**Pressure as a control on the lattice parameter a of MnNi6Pt (P4/mmm)**

The aim here is to find the pressure at which MnNi6Pt (P4/mmm) attains a lattice parameter a of 3.520 Å, to within 0.005 Å. The lattice parameter a is computed with MACE-MPA-0 in MACE. No settings other than 0, 5, 10 and 20 GPa were considered in the runs.

The first run, at 10 GPa, gives 3.560 Å. The current value is too high, and the physics offers a clear guide here: pressure usually shortens the lattice parameters. Following this, the search turns to 20 GPa, where the value is 3.519 Å.

That result is close enough to the target, so no further runs are needed. In total the search took two runs. An interpolation between the runs places the exact value of 3.520 Å near 19.76 GPa.